**Finding the biaxial strain in the (001) plane at which CdAg2 (I4/mmm) attains a chosen Fermi velocity**

Using PBEsol in VASP 6.6.1, I searched for the biaxial strain in the (001) plane at which the calculated Fermi velocity of CdAg2 (I4/mmm) equals 13.33 ×10⁵ m/s to within 0.04 ×10⁵ m/s. Calculations can be carried out only at the following settings: -1.5, -0.75, 0 and +0.75 %.

The first run, at 0 %, gave 13.59 ×10⁵ m/s.

With the result above the target and no direction yet known, I tried -0.75 % next, which gave 13.41 ×10⁵ m/s.

I continued in the same direction to -1.5 %, as the last step had not gone far enough. This yielded 13.20 ×10⁵ m/s.

For the adjacent settings -1.5 % and -0.75 %, the results enclose 13.33 ×10⁵ m/s but remain outside the tolerance. I found the closest agreement for -0.75 %, with 13.41 ×10⁵ m/s. Linear interpolation between -1.5 % and -0.75 % suggests that the target corresponds to about -1.04 %.